Search for a given maximum zone-centre phonon frequency without LO shift among crystals of space group P-6m2

Among 12 crystals of space group P-6m2, one with a maximum zone-centre phonon frequency without LO shift of 727 cm⁻¹, within 20 cm⁻¹, was sought. Candidates were calculated one after another with r2SCAN, using the unnamed code. Below, each candidate is listed with its bulk modulus, taken from earlier calculations.

| candidate | bulk modulus (GPa) |
|---|---|
| TaMoC2 | 331.9 |
| Hf3MoN4 | 288.2 |
| NbAlWC | 206.6 |
| K2ZnCdBi2 | 21.1 |
| RbGe2AsBr2 | 34.3 |
| TaW2C3 | 365.7 |
| Nb2AsP | 179.7 |
| Mo2SiC | 269.2 |
| Ag2AuSn | 85.2 |
| CuIr3 | 305.8 |
| NiRu3 | 299.8 |
| Zr3HfN4 | 263.3 |

The search was guided by a trend seen earlier for crystals of space group P-6m2: where the bulk modulus was higher, the maximum zone-centre phonon frequency without LO shift was mostly higher as well.

The search began with RbGe2AsBr2, which gave 200 cm⁻¹. Too low. The search moved to a higher bulk modulus and chose NiRu3, at 299.8 GPa, which gave 274 cm⁻¹. The result was too low, so a crystal with a higher bulk modulus was taken next: TaW2C3, whose bulk modulus is 365.7 GPa. It gave 717 cm⁻¹. With this result the crystal sought was found, and no further candidates were calculated.